Adjusting the pressure to set the lattice parameter a of CoSi2 (fluorite)

Calculations with PBE in CP2K 2026.2 were made to find at which pressure the lattice parameter a of CoSi2 (fluorite) would come to 5.301 Å, with a tolerance of 0.007 Å. Calculations could be performed at 0, 2, 4 and 8 GPa, and at these settings alone.

Starting at 0 GPa, the calculation gave 5.359 Å. The value obtained so far was too high. Since pressure usually shortens the lattice parameters, the next run used 2 GPa, which gave 5.339 Å. A straight line through the two most recent runs met the target at roughly 5.8 GPa. Since 4 GPa was the nearest available setting, it was taken next. It gave 5.321 Å. A straight line through the last two runs reached the target at about 6.2 GPa. The nearest available setting was 8 GPa, which gave 5.286 Å. The results for 4 GPa and 8 GPa, two neighbouring settings, bracketed the target of 5.301 Å without either lying within the tolerance, so no setting was found. The closest result, 5.286 Å, came from 8 GPa. A linear estimate put the crossing at about 6.3 GPa.